At which pressure would the maximum zone-centre phonon frequency without LO shift of LiI (rock salt) come to 215.30 cm⁻¹, within 9.00 cm⁻¹? We answered this with PBE runs in Quantum ESPRESSO 7.5. Runs were possible only at 0, 1.5, 3 and 6 GPa.

At 0 GPa, the first result was 118.42 cm⁻¹. With the first run at one end of the range and its value too low, the remaining settings all lay on one side. We ran 3 GPa next and obtained 189.12 cm⁻¹. The previous step fell short, so 6 GPa, further along, came next. It gave 234.70 cm⁻¹. No setting met the tolerance. The target of 215.30 cm⁻¹ lay between the results for 3 GPa and 6 GPa, which are neighbouring settings, but neither was close enough. The closest was 6 GPa, at 234.70 cm⁻¹, and a straight line between the two results reached the target at about 4.7 GPa.